Target: a volume per atom of 21.2 Å³ for Y2GaInS6 (P-6m2), within 0.1 Å³, set by pressure. Runs use LDA in VASP. The accessible settings are limited to 0, 1.5, 3, 4.5 and 6 GPa.

Starting at 4.5 GPa gives 21.6 Å³.

Because pressure lowers the volume per atom, a value that is too high calls for a move to 6 GPa. That setting gives 21.3 Å³.

This meets the target within the tolerance, and no further runs are needed.